Which of 11 crystals that contain scandium has a density of 5.98 g/cm³, within 0.10 g/cm³? The density is calculated with PBE+D3(BJ) in GPAW, one candidate at a time.

As a guide, the following table gives the mean atomic mass of each crystal, already known.

| candidate | mean atomic mass (u) |
|---|---|
| Sc2TeSeS (R3m) | 65.71 |
| Sc4Te3Se3 (P2/m) | 79.95 |
| ScCuBr2F2 (P4mm) | 51.05 |
| ScInTeSe2 (R3m) | 89.06 |
| ScCuAsCl (R3m) | 54.72 |
| ScNbS4 (P2/m) | 44.35 |
| ScCl3 (R-3) | 37.83 |
| ScAgP2S6 (P-31c) | 40.71 |
| ScAgBr4 (P2/m) | 78.74 |
| ScSb3Te4Se2 (Pm) | 107.86 |
| ScGaCl6 (R3) | 40.92 |

For crystals that contain scandium, earlier work suggests a general tendency: where the mean atomic mass is higher, the density is mostly higher as well. The search makes use of this.

The first calculation, for ScAgBr4, yields 4.64 g/cm³.

Too low, then. Moving to a higher mean atomic mass leads to ScSb3Te4Se2 (107.86 u), for which the calculation returns 6.18 g/cm³.

Since the value is too high, the next candidate should have a lower mean atomic mass. ScInTeSe2, with 89.06 u, gives 5.67 g/cm³.

No crystal emerged from this search. According to the results and the rule that steered it, the crystal in question ought to have a mean atomic mass of between 89.06 u and 107.86 u, but none of the candidates still untried lies there. The nearest value, 6.18 g/cm³, belonged to ScSb3Te4Se2.